The target is a band gap of 5.380 eV, within 0.100 eV. The candidates are 10 crystals that contain tantalum. One candidate at a time is calculated with G0W0@PBE in VASP 6.6.1. These calculations start from structures relaxed with PBEsol.

For each candidate, the mean atomic mass is known in advance:

| candidate | structure | mean atomic mass (u) |
|---|---|---|
| TaCu3Se3S | R3m | 80.07 |
| Rb2TaNbO6 | Fm-3m | 54.08 |
| RbLiTa2O6 | Pmm2 | 55.03 |
| Li2TaNbO6 | I4mm | 38.37 |
| Rb2KTaO8 | I-42m | 43.25 |
| K2TaNbO6 | Amm2 | 44.80 |
| TaGaC2 | P6_3mc | 68.67 |
| LiTa2AuO6 | R3 | 66.18 |
| SrTaSbO6 | F-43m | 54.04 |
| TaAlO4 | P2/c | 45.32 |

Earlier results for crystals that contain tantalum show a trend. Those with a higher mean atomic mass mostly have a smaller band gap. This guides the choice of candidate.

The calculation for SrTaSbO6 comes first. Its band gap is 4.861 eV. The value is too low. The search moves to a lower mean atomic mass. For TaAlO4, with 45.32 u, the result is 5.413 eV. This crystal meets the target of 5.380 eV. The search ends here.